Among 11 crystals of space group P3m1, we are looking for an elastic constant C44 of 32.54 GPa, within 2.00 GPa, calculating one candidate after another with PET-OMAD-S in UPET. Here is the mean nearest-neighbour distance of every candidate, as found in earlier calculations.

```
candidate,mean nearest-neighbour distance (Å)
AlGa2In3N6,1.9931
Ga3SbAs2,2.4815
SnPb2C,2.4312
Al3Ga2BAs6,2.3565
ScAl3Ga2N6,1.9223
Cd2TeS,2.5975
ZnBe2Cd3Se5S,2.3873
Al2GaP3,2.3624
Zn2CdS3,2.3479
AlGaBiAs,2.5567
ZrNb3Mo2N6,2.1962
```

In earlier results for crystals of space group P3m1, those with a larger mean nearest-neighbour distance have tended to show a lower elastic constant C44, and we use that to choose the next candidate.

Starting with Cd2TeS, we get an elastic constant C44 of 8.75 GPa.

Too low. Going to a smaller mean nearest-neighbour distance, we tried Ga3SbAs2 (2.4815 Å) and got 30.64 GPa.

That matches the target of 32.54 GPa, so this crystal is our answer and the search is done.